**Biaxial strain in the (010) plane as a control parameter for the mean nearest-neighbour distance of ZnHg2Te3 (Imm2)**

The biaxial strain in the (010) plane at which the mean nearest-neighbour distance of ZnHg2Te3 (Imm2) reaches 2.6555 Å, within 0.0009 Å, was determined from PET-OMAD-S+D3(BJ) calculations performed with UPET 0.3.1. Runs can be performed only at the settings -0.75, 0, +0.75 and +1.5 %, and no intermediate values are accessible.

A first run at +0.75 % gave 2.6672 Å.

The value obtained so far was too high. Since stretching a crystal usually moves its atoms apart, the search moved to 0 %, which gave 2.6611 Å.

From a straight line through the two most recent points, the target is expected at about -0.69 %. The run at -0.75 %, the nearest available setting, yielded 2.6560 Å.

Agreement within the tolerance was thereby reached after three runs, and the search was ended.